The question is at which share of Sb replaced by As the shear modulus of LaSb (rock salt) reaches 35.28 GPa, within 0.50 GPa. I answered it with calculations using PBEsol in VASP. Runs were only possible at 0, 25, 50, 75 and 100 %, so the answer is limited to those points.

First try: 100 %, which gives 41.56 GPa. With the first run at the end of the range already too high, the search could only move one way. Running 50 % gave 35.48 GPa. That matches 35.28 GPa within tolerance, so the search is done.